The task in this exercise is to find the biaxial strain in the (0001) plane that brings the volume per atom of AlCuO2 (R-3m) to 10.3 Å³, to within 0.1 Å³, using rigid-ion Morse as implemented in LAMMPS. Calculations are available only at the following settings: -2.4, -1.2, 0, +1.2 and +2.4 %.

Starting at -1.2 %, the calculation yields 9.6 Å³. The value so far is too low. Because stretching a crystal usually gives it more volume, the next setting should lie on the side this indicates, so we try 0 %. It gives 9.8 Å³. Fitting a straight line to the last two results puts the target at roughly +3.0 %. Running at +2.4 %, the nearest setting, gives 10.3 Å³. This is within the tolerance, so the search ends.